The search seeks, among 11 crystals that contain tungsten, one with a formation energy of −0.4013 eV/atom to within 0.0200 eV/atom, calculating each candidate in turn with MACE-MPA-0 in MACE.

From earlier calculations, the candidates have the following mean nearest-neighbour distances.

| candidate | structure | mean nearest-neighbour distance (Å) |
|---|---|---|
| NbW | R-3m | 2.85 |
| TiAl3Co3W | R-3m | 2.59 |
| Co2W2BAs | Pmn2_1 | 2.24 |
| RuW | Imma | 2.74 |
| Nb2WMo | Pmm2 | 2.77 |
| NbWCN | Pmm2 | 2.21 |
| TaW2CN2 | Amm2 | 2.18 |
| Zr5WN6 | C2/m | 2.25 |
| TiW2 | Fmmm | 2.73 |
| WMoSbAsP2 | Pm | 2.44 |
| TaWSiC | C2/m | 2.24 |

The choice is guided by earlier results for crystals that contain tungsten, in which the formation energy is mostly higher where the mean nearest-neighbour distance is larger.

1. The first calculation, of TaWSiC, yields −0.1857 eV/atom.
2. The value is too high. TaW2CN2 is calculated next, because its mean nearest-neighbour distance of 2.18 Å is smaller. The result is −0.4114 eV/atom.

This crystal meets the criterion, and the search concludes after two runs.